## Matching a required longitudinal speed of sound within a set of crystals of space group P-6m2

Our goal is a crystal with a longitudinal speed of sound of 7.119 km/s, allowing 0.100 km/s either way. There are 15 crystals of space group P-6m2 to choose from, and each calculation, done with r2SCAN in the unnamed code, covers one of them.

To guide the choice, we use the mean atomic mass, which is known for all candidates:

```
candidate,mean atomic mass (u)
W2SiC,102
Ta2AsP,117
HfMo3N4,65
TiNbN2,42
TaMoN2,76
WMo2C3,69
HfMoN2,76
Zr2TaNbN4,64
ZrNb2MoN4,54
ZrTaNb2N4,64
ZrTaN2,75
ZrMoN2,54
WMo3N4,66
TiMoN2,43
Mo2SiC,58
```

To choose the next candidate, we use a trend from earlier results for crystals of space group P-6m2: where the mean atomic mass is higher, the longitudinal speed of sound is mostly lower.

The first candidate is ZrMoN2. Its longitudinal speed of sound comes out as 7.711 km/s. That's above the target. Next is WMo3N4, whose mean atomic mass is higher at 66 u, and it gives 7.938 km/s. Contrary to what we expected, WMo3N4 is further from the target. Clearly, more than the mean atomic mass matters. Since the result exceeds the target, the next candidate has a higher mean atomic mass. This is TaMoN2 (76 u), which gives 7.126 km/s. The result is close enough, so the search can stop here with this crystal.